This report covers a search among 10 crystals that contain molybdenum for a density of states near the Fermi level of 0.576 states/eV per atom within 0.020 states/eV per atom. Each candidate is calculated separately with PBE in SIESTA 5.4.2. The mean atomic mass is already known for all candidates and is listed as follows.

| candidate | structure | mean atomic mass (u) |
|---|---|---|
| TaNbMo2 | P2/m | 116.44 |
| WMo2 | Fmmm | 125.25 |
| Ti2MoCN2 | Imm2 | 38.62 |
| HfMo | Cmmm | 137.22 |
| WMoSi4 | C2/m | 65.36 |
| Ti3MoSi2Ge2 | Pmm2 | 55.12 |
| TiMo3CN3 | P3m1 | 48.72 |
| VMo2N3 | P-6m2 | 47.48 |
| VMoAs2 | P3m1 | 74.18 |
| RhMo | R-3m | 99.43 |

For crystals that contain molybdenum, earlier results link a higher mean atomic mass to a mostly higher density of states near the Fermi level. The next candidate is chosen on that basis.

The first candidate is Ti2MoCN2. Its density of states near the Fermi level comes out as 0.419 states/eV per atom. The value falls short of the target. Next is Ti3MoSi2Ge2, which has a higher mean atomic mass (55.12 u). Result: 0.524 states/eV per atom. Linear estimate from the last two points: mean atomic mass about 63.29 u. The closest remaining candidate is WMoSi4, at 65.36 u, which yields 0.086 states/eV per atom. The result for WMoSi4 moved away from the target, against the rule of thumb. Mean atomic mass is therefore not the only factor. The search continues. Since the result is below target, WMo2 is chosen for its higher mean atomic mass of 125.25 u. It gives 0.581 states/eV per atom. That matches the target of 0.576 states/eV per atom, so this crystal is the one sought. The search is complete after four runs.